The goal is to find, among 13 films with (010) faces that contain sulfur, one with an ionisation energy of 6.233 eV ± 0.070 eV. Each candidate is calculated with PBEsol in GPAW 26.7.0. Known values of mean nearest-neighbour distance from earlier calculations are collected here for all candidates.

| candidate | crystal structure | film | mean nearest-neighbour distance (Å) |
|---|---|---|---|
| Ge4Te2SeS(010) | Cm | 4.0 Å | 2.56 |
| MnCd2S3(010) | Imm2 | 18.1 Å | 2.41 |
| Li2Ga2Se3S(010) | Cm | 3.9 Å | 2.33 |
| Cu2SnS3(010) | Cc | 11.4 Å | 2.28 |
| GePbSeS(010) | Pmn2_1 | 11.5 Å | 2.61 |
| Ge3Te2S(010) | Cm | 4.0 Å | 2.59 |
| Ge3Sn2Te3S2(010) | Cm | 6.2 Å | 2.61 |
| GaInS3(010) | Cc | 13.3 Å | 2.30 |
| Ge5Te3S2(010) | Cm | 8.0 Å | 2.58 |
| HfSnS3(010) | Pnma | 3.7 Å | 2.41 |
| Li2LuBiS4(010) | C2/m | 9.6 Å | 2.53 |
| Ag2S(010) | Cmcm | 6.9 Å | 2.39 |
| KCSN(010) | Pbcm | 6.6 Å | 1.68 |

For films with (010) faces that contain sulfur, earlier results link a larger mean nearest-neighbour distance to a lower ionisation energy in most cases. This trend guides which candidate is tried next. The search begins with GePbSeS(010), whose ionisation energy is 3.622 eV. The value falls short. KCSN(010), with a smaller mean nearest-neighbour distance of 1.68 Å, is tried next and gives 6.172 eV. It is the crystal that was looked for, found after two runs.